For 9 crystals that contain oxygen, a band gap of 6.0 eV is sought, within 0.1 eV. One candidate at a time is calculated, using r2SCAN0 in the unnamed code. Relaxation of the structures was done beforehand, with PBEsol.

The mean atomic mass of each candidate is available beforehand. It is shown here.

| candidate | mean atomic mass (u) |
|---|---|
| ScPO4 (I-4) | 23.32 |
| ZrTiPb2O6 (R3m) | 64.95 |
| HfTiO4 (I4_1/a) | 48.39 |
| SiGeO4 (P2_1) | 27.45 |
| Lu2Zr2O7 (Fd-3m) | 58.58 |
| ZrHf3O8 (P-4m2) | 62.89 |
| LuAlGa2O6 (R3) | 43.74 |
| AlPO4 (I-4) | 20.33 |
| Na3VO4 (I-42m) | 22.99 |

The choice is guided by earlier results for crystals that contain oxygen. In these, a higher mean atomic mass mostly went with a smaller band gap.

First, ScPO4 is calculated. The result is 7.8 eV. The result is too high. A higher mean atomic mass is therefore sought. HfTiO4 is chosen (48.39 u), and it gives 6.0 eV. This crystal is accordingly the one looked for, and no further crystals are examined.